We now ask at which pressure the lattice parameter a of Ba3Ti2PbO9 (Amm2) reaches 4.1275 Å, to within 0.0050 Å, and we answer this with calculations using CHGNet 0.3.0 in the chgnet package. In answering this, we are restricted to the settings at which a run can be made, namely 0, 4, 8 and 16 GPa.

Our first run is made at 0 GPa and returns 4.1424 Å.

To correct a value that is too high, we use the fact that pressure usually shortens the lattice parameters. It points to 4 GPa as the next setting, for which we find 4.1310 Å. That falls within the tolerance, so no further runs are needed, and the search is complete after two runs.